### Finding the share of Se replaced by S that gives PdSe2 (CdI2 type) a chosen mean nearest-neighbour distance

Which share of Se replaced by S gives PdSe2 (CdI2 type) a mean nearest-neighbour distance of 2.477 Å, within 0.006 Å? Runs with r2SCAN+D3(BJ) in the unnamed plane-wave code settle it. Runs are possible only at the following settings: 0, 12.5, 50, 87.5 and 100 %.

At 100 % the result is 2.392 Å.
Starting at the extreme setting left a value that is too low. Every remaining setting lies on one side. The next run uses 50 % and gives 2.449 Å.
A straight line through the last two runs reaches the target at about 25 %. The nearest available setting is 12.5 %, which gives 2.478 Å.
Close enough to the target. Search finished after three runs.

The runs, in the order in which they were carried out, are as follows.

```
share replaced (%)	mean nearest-neighbour distance (Å)
100	2.392
50	2.449
12.5	2.478
```